**Selecting from crystals that contain indium by density of states near the Fermi level**

Which of the 13 crystals that contain indium has a density of states near the Fermi level of 0.584 states/eV per atom, within 0.020 states/eV per atom? We calculate the density of states near the Fermi level of one candidate after another with PBEsol+D3(BJ) in GPAW.

Each candidate has already had its mean nearest-neighbour distance calculated, and these earlier results are summarised below.

| candidate | mean nearest-neighbour distance (Å) |
|---|---|
| InAg2Au (P-6m2) | 2.8547 |
| InSb (R-3m) | 2.9700 |
| NaInH4 (R-3m) | 2.0196 |
| InBP2 (R3m) | 2.1031 |
| GaInSe2 (P4/mmm) | 2.7746 |
| InSb (rock salt) | 2.9688 |
| InAuSb2 (P-4m2) | 2.6633 |
| In2Au (antifluorite) | 2.7870 |
| In2BAsP2 (P3m1) | 2.2663 |
| InAg2Au (P-3m1) | 2.8420 |
| AlIn2AsN2 (P3m1) | 2.1096 |
| InCu2Au (F-43m) | 2.6770 |
| GaInTe2 (P4/mmm) | 2.9442 |

Earlier results for crystals that contain indium show that those with a larger mean nearest-neighbour distance mostly have a higher density of states near the Fermi level, and we use this to guide the choice of the next candidate. The first candidate is GaInTe2, whose density of states near the Fermi level comes out at 0.409 states/eV per atom. Since the result is below the target, we turn to a crystal with a larger mean nearest-neighbour distance, namely InSb (R-3m) (2.9700 Å). It gives 0.581 states/eV per atom. The search is thus finished after two runs, since this crystal is the one we set out to find.